Crystals of space group P4/mmm: search for a prescribed density

The aim is to identify which of 13 crystals of space group P4/mmm has a density of 5.048 g/cm³, within 0.200 g/cm³. The density is calculated for one candidate at a time, using PBE in CP2K. The following table lists the candidates and their known mean atomic mass.

| candidate | mean atomic mass (u) |
|---|---|
| CrCo | 55.46 |
| Nb3W | 115.64 |
| Y6SnPb | 107.42 |
| ZnPbSeS | 95.90 |
| TaRh6W | 122.78 |
| CsGaRe2O6 | 67.10 |
| TlCu4Se3 | 86.93 |
| BaSn2PbO6 | 67.79 |
| Ba2TiPbO6 | 62.57 |
| Sr2ZrTiO6 | 41.03 |
| MgAlNi6C2 | 42.75 |
| TiVC2 | 30.71 |
| Ti2CN | 30.44 |

Earlier results for crystals of space group P4/mmm show that those with a higher mean atomic mass mostly have a higher density. This relation is used to guide the choice of candidates.

Ba2TiPbO6 is taken as the first candidate. The calculated density is 6.913 g/cm³.

As the result is too high, a candidate with a lower mean atomic mass is taken next. For MgAlNi6C2 (42.75 u), the calculation gives 6.436 g/cm³.

Being above the target, this result points to a crystal with a lower mean atomic mass. Ti2CN, whose mean atomic mass is 30.44 u, gives 5.116 g/cm³.

This crystal is therefore the one sought, and the search ends after three runs.